# Mean nearest-neighbour distance among crystals of four elements

Which of these 10 crystals of four elements reaches a mean nearest-neighbour distance of 2.338 Å? A miss of up to 0.030 Å is allowed. We compute the mean nearest-neighbour distance of one candidate after another, using PET-OMat-S+D3(BJ) in UPET. The mean atomic mass of each candidate is known in advance. Here it is.

| candidate | mean atomic mass (u) |
|---|---|
| KLaSn2O6 (P4/mmm) | 51.14 |
| InBi2SbSe6 (Cm) | 112.84 |
| GaIn3TeSe3 (P3m1) | 97.34 |
| Sc9Al2InN12 (C2/m) | 30.89 |
| AlAsSe2S2 (P-4) | 53.99 |
| Y2ScInN4 (Cmme) | 49.20 |
| BeCd5SeS5 (Cm) | 67.53 |
| ZnHgNCl (P3m1) | 78.86 |
| Cs2V2I3Br3 (P-6m2) | 98.81 |
| GeSn4Se5S5 (P3m1) | 73.51 |

Earlier work on crystals of four elements helps here. In those crystals, the mean nearest-neighbour distance mostly rises as the mean atomic mass rises. So we pick candidates accordingly.

First up is GeSn4Se5S5, with a result of 2.621 Å.

The result is above the target. We move to Y2ScInN4, with a lower mean atomic mass of 49.20 u. Its result is 2.333 Å.

That is the crystal we wanted. It took two runs.